A maximum zone-centre phonon frequency without LO shift of 396 cm⁻¹, within 5 cm⁻¹, is the target for a search among 9 crystals of space group P3m1 that contain phosphorus. The calculations use MACE-MPA-0 in MACE 0.3.16, one candidate after another. From earlier calculations, the candidates have the following values of bulk modulus:

| candidate | bulk modulus (GPa) |
|---|---|
| AlIn5As2P4 | 63 |
| Ga8Sb3As3P2 | 57 |
| Al8Sb3As3P2 | 71 |
| In8Sb3As3P2 | 48 |
| Al6Sb2As3P | 69 |
| TiMnAsP | 62 |
| Al8Bi3Sb3P2 | 56 |
| Al6As5P | 86 |
| AlIn5PN5 | 109 |

Among crystals of space group P3m1 that contain phosphorus, a higher bulk modulus has mostly gone with a higher maximum zone-centre phonon frequency without LO shift in earlier results, and the search uses this as a guide.

Starting with Al6Sb2As3P, the result is 269 cm⁻¹.

The result is too low. A crystal with a higher bulk modulus follows, Al6As5P at 86 GPa, and gives 394 cm⁻¹.

This is the crystal that was looked for, and the search stops here.